This search covers 13 crystals that contain molybdenum and targets a density of 4.56 g/cm³ within 0.20 g/cm³. The density is calculated for each candidate in turn, with PBE in the unnamed code. For all candidates, the mean atomic mass is known in advance:

```
candidate                   mean atomic mass (u)
W2Mo (P-3m1)                                 155
Mo2Te (P6_3/mmc)                             106
MgMoH4 (P4/mmm)                               21
Mo2H (C2/m)                                   64
LiMo3 (I4/mmm)                                74
In3Mo3Te (P6_3/m)                            109
MnMoAs3 (cubic perovskite)                    75
BaMoC2 (P4/mmm)                               64
CdMo3 (Cu3Au type)                           100
GaMo (CsCl type)                              83
MgHfMo4B12 (P-3m1)                            40
Sc4Mo (Pm-3m)                                 55
Mo4C3 (P-62m)                                 60
```

Earlier results for crystals that contain molybdenum show that those with a higher mean atomic mass mostly have a higher density, which guides our choice among them. The first result, for Mo2H, is 9.44 g/cm³. The result is above the target. Next is MgHfMo4B12, with a lower mean atomic mass of 40 u, giving 7.32 g/cm³. The value is above the target. The next candidate should have a lower mean atomic mass. MgMoH4 has 21 u, and it gives 4.49 g/cm³. This is the crystal we were after, which completes the search.